This search looks for the share of S replaced by Se at which LuS (rock salt) reaches a volume per atom of 20.40 Å³, within 0.10 Å³. I ran the calculations with r2SCAN in the unnamed code. The available settings are limited to 0, 25, 50, 75 and 100 %, and I have no runs at any other value.

I started at 100 % and obtained 22.02 Å³. I started at the end of the available range and got a value that was too high. That leaves only the settings on one side, and I continued with 50 %, which gave 20.67 Å³. That moved toward the target but fell short. Going further, to 25 %, gave 19.97 Å³. This search stops without a setting that meets the tolerance. The target of 20.40 Å³ falls between the results of the adjacent settings 25 % and 50 %, and neither is close enough. The best available is 50 %, which gave 20.67 Å³. A linear estimate between them places the target at about 40 %.